### Searching crystals of space group P-3m1 for a given maximum atomic spin moment

This entry searches 13 crystals of space group P-3m1 for a maximum atomic spin moment of 4.07 μB within 0.10 μB, calculating one candidate at a time by PBE in VASP 6.6.1.

From earlier calculations, the candidates have the volumes per atom shown here.

```
candidate   volume per atom (Å³)
Ca3Mn7BC                   15.41
TaCrN2                      9.77
Al3Co2Ni                   11.84
CoNi2O3                     9.46
Mn2Pd                      14.77
FeNi2Ir                    12.36
LuMn2Sb2                   23.82
CaMn3Te4                   25.57
Cs2LiFeF6                  18.24
Zn4Fe2SiGe                 14.69
NiCu3Ru2                   12.61
Ta5FeB4                    13.05
TiCrSe2                    18.07
```

Earlier results for crystals of space group P-3m1 show that those with a larger volume per atom mostly have a larger maximum atomic spin moment, and I use this to guide the choice.

1. I start with Ta5FeB4 and obtain 1.94 μB.
2. To bring the value up I take Cs2LiFeF6, whose volume per atom of 18.24 Å³ is larger. It yields 4.12 μB.

This crystal fits 4.07 μB, and it ends the search after two runs.